At which share of Co replaced by Fe does the lattice parameter c of CoTe (NiAs type) come to 5.328 Å, within a tolerance of 0.001 Å? Calculations with PET-OMat-S, carried out in UPET, are used to answer this. Runs were possible at 0, 6.25, 12.5 and 25 % only, and the discussion below is confined to these settings.

The search begins at 25 %, where the result is 5.301 Å. With the initial run placed at the end of the range and its result lying below the target, every remaining candidate setting lies on a single side. Of these, 6.25 % is taken next, and it gives 5.321 Å. The previous step brought the value closer to the target without reaching it. Continuing in the same direction, a run at 0 % yields 5.329 Å. The result agrees with the target of 5.328 Å to within the tolerance, so no further runs are required. By interpolation between the results, the setting for exactly 5.328 Å is estimated at about 0.78 %.